Among 14 crystals that contain mercury, I searched for the one whose Debye temperature is 145.61 K, with a tolerance of 3.00 K. I calculated the Debye temperature for each candidate in turn using PET-OMat-S+D3(BJ) in UPET 0.3.1.

Earlier calculations give the volume per atom for every candidate. I list them below.

| candidate | structure | volume per atom (Å³) |
|---|---|---|
| Cd3HgTe2SeS | Cm | 30.72 |
| CdHgS2 | P3m1 | 25.60 |
| Mn3HgSeS3 | Pm | 23.18 |
| HgCdSe2 | R3m | 29.11 |
| Zn3HgSe4 | Cm | 24.28 |
| ZnHg4Te5 | Imm2 | 33.66 |
| HgCdSe2 | P3m1 | 29.15 |
| Cd4HgTeSe4 | Cm | 29.99 |
| Zn3HgTe4 | P3m1 | 29.86 |
| Hg2SeS | Pmc2_1 | 27.72 |
| Hg4Te3Se | P-43m | 33.76 |
| ZnCdHgTe3 | P3m1 | 32.63 |
| Cd2HgTe3 | I-4m2 | 34.89 |
| ZnCd8Hg3Se10S2 | P1 | 27.76 |

For crystals that contain mercury, earlier results suggest that the Debye temperature is mostly lower when the volume per atom is larger. I used this rule to pick candidates.

For Mn3HgSeS3, the first candidate, I got a Debye temperature of 203.18 K.

To bring the result down, I went to Cd3HgTe2SeS, which has a larger volume per atom (30.72 Å³). Its result was 157.55 K.

The straight line through the two most recent results meets the target at a volume per atom of about 32.69 Å³. The nearest candidate still left was ZnCdHgTe3 (32.63 Å³), which gave 154.79 K.

Because the result was too high, I looked for a larger volume per atom and chose Hg4Te3Se at 33.76 Å³. I got 131.50 K.

I drew a straight line through my last two results, which reaches the target at a volume per atom of roughly 33.08 Å³. I therefore chose ZnHg4Te5, whose volume per atom is 33.66 Å³, and got 142.73 K.

This crystal is the one I was looking for, so the search ended there.